The strain along [100] under uniaxial stress that brings the density of Ta3NbC4 (I4/mmm) to 12.97 g/cm³ ± 0.01 g/cm³ is sought, using PET-MAD-S 1.6 in UPET. The answer must come from runs at -2.25, -1.5, -0.75 and 0 %, since these are the only settings that can be computed.

Starting at 0 % gives 12.73 g/cm³. The current value is too low, and stretching a crystal usually lowers its density. The search therefore moves to -1.5 %. The result there is 12.89 g/cm³. A linear estimate from the last two runs puts the target at about -2.25 %. The run at -2.25 %, the closest setting, gives 12.96 g/cm³. That meets the target within the tolerance. The search stops here after three runs.